Finding a target maximum atomic spin moment among crystals of space group Cmcm

We are looking among 13 crystals of space group Cmcm for one with a maximum atomic spin moment of 4.42 μB, give or take 0.20 μB. Candidates are calculated one by one with PBE+U in VASP.

Earlier calculations give the following volume per atom for each candidate.

```
candidate    volume per atom (Å³)
Gd3AlFe2Ge2                 20.63
EuFe6Si2Ge4                 13.82
ZrInNiF7                    15.06
Eu2Ag2Ge3                   23.22
MnCrAgO4                    12.95
NaHfMnF7                    14.80
MnHgF3                      16.96
CsZrMnF7                    16.45
Eu2Ga9Ir3                   17.78
Na2CrOF4                    14.82
Gd3Pd2SiAs2                 21.09
Rb2EuIn7                    32.30
BaGdAuSe3                   27.65
```

Within crystals of space group Cmcm, the maximum atomic spin moment is mostly larger when the volume per atom is larger, based on earlier results. We lean on that here.

For the first candidate, Eu2Ga9Ir3, the maximum atomic spin moment is 6.70 μB. Too high. Next is MnCrAgO4, whose volume per atom is smaller at 12.95 Å³, and it gives 4.57 μB. That matches the target of 4.42 μB, and the search ends with this crystal.